Matching a required Drude plasma energy within a set of crystals of two elements

The task is to find which of 12 crystals of two elements has a Drude plasma energy of 9.471 eV, within 0.100 eV. The Drude plasma energy is calculated for one candidate at a time with PBEsol in SIESTA 5.4.2.

The following table lists the Fermi velocity for each candidate, taken from earlier calculations.

| candidate | structure | mean Fermi velocity (×10⁵ m/s) |
|---|---|---|
| WMo3 | P2/m | 7.3 |
| NbMo | P2_1/m | 6.6 |
| NbW | Cmmm | 7.6 |
| ScB2 | P6/mmm | 6.1 |
| YAu | CsCl type | 6.2 |
| ScC2 | P6/mmm | 6.6 |
| LaBi | rock salt | 5.5 |
| TiOs | CsCl type | 7.5 |
| HfN | rock salt | 11.3 |
| NiS | NiAs type | 3.4 |
| MgAu | P4/nmm | 10.0 |
| LaN2 | I4/mmm | 4.7 |

In crystals of two elements, the Drude plasma energy is mostly higher when the Fermi velocity is higher, as earlier results show. The search uses this trend to pick candidates.

Calculation of NbMo comes first and gives 8.034 eV.

To raise the result, the search moves to a higher Fermi velocity, choosing NbW (7.6 ×10⁵ m/s). Its result is 8.169 eV.

With the value too low, MgAu follows, with a higher Fermi velocity of 10.0 ×10⁵ m/s. It yields 7.858 eV.

Against expectation, MgAu moves the result away from the target. Since Fermi velocity does not account for everything, the search proceeds. With the value too low, HfN follows, with a higher Fermi velocity of 11.3 ×10⁵ m/s. It yields 9.428 eV.

With this value inside the tolerance, the crystal is the one sought, and the workflow finishes after four runs.